This page records a search for the biaxial strain in the (0001) plane that brings the density of Ga3InTe2Se2 (P3m1) to 5.553 g/cm³ (tolerance 0.010 g/cm³), using PBE+D4 as implemented in VASP 6.6.1. The setting may take the values -2.4, -1.6, -0.8 and 0 % and no others.

A first calculation at 0 % gives a value of 5.421 g/cm³.

So far the value is too low. It is known that stretching a crystal usually lowers its density. The search therefore continues with -1.6 %, and the result is 5.551 g/cm³. This agrees with the target of 5.553 g/cm³ within the tolerance, and the search ends after two runs.